**Which of the crystals that contain beryllium has the wanted elastic constant C12**

We look for an elastic constant C12 of 37.6 GPa, within 2.0 GPa, among 14 crystals that contain beryllium. Each candidate gets its own MACE-MPA-0+D3(BJ) calculation in MACE. Earlier calculations give the mean nearest-neighbour distance for each candidate. The values are listed below.

| candidate | structure | mean nearest-neighbour distance (Å) |
|---|---|---|
| Be2SiGeAs4 | I-4 | 2.28 |
| Zn3Be2HgS6 | P3m1 | 2.24 |
| Zn2Be3Cd2Se7 | R3m | 2.33 |
| Zn2Be3Cd2S7 | R3m | 2.20 |
| Zn3Be2Se2S3 | R3m | 2.26 |
| BeSnAs2 | R3m | 2.37 |
| Be2SiGeP4 | I-4 | 2.17 |
| MgBeHg2S4 | P3m1 | 2.34 |
| Zn2Be3Cd2Te7 | R3m | 2.54 |
| Mg3BeO4 | P3m1 | 1.84 |
| ZnBe3Te3S | R3m | 2.30 |
| ZnBe3Se3S | R3m | 2.20 |
| BeCdSeS | P3m1 | 2.24 |
| Be3Cd3Se5S | P3m1 | 2.32 |

Earlier work on crystals that contain beryllium links mean nearest-neighbour distance to elastic constant C12. A larger mean nearest-neighbour distance mostly comes with a lower elastic constant C12. The choice of candidates follows this.

First comes Be2SiGeP4. The calculated elastic constant C12 is 76.8 GPa. Too high. Next comes Zn2Be3Cd2Se7, whose mean nearest-neighbour distance is larger at 2.33 Å. Its result is 45.0 GPa. A straight line through the last two results puts the target at a mean nearest-neighbour distance of about 2.37 Å. Of the remaining candidates, BeSnAs2 comes nearest, at 2.37 Å. It gives 51.4 GPa. Contrary to the rule of thumb, BeSnAs2 moved the result away from the target. The mean nearest-neighbour distance does not account for everything. More candidates follow. Since the result is too high, the next choice is Zn2Be3Cd2Te7, with a larger mean nearest-neighbour distance of 2.54 Å. The calculation gives 38.2 GPa. That is within the tolerance. The answer is Zn2Be3Cd2Te7, with 38.2 GPa.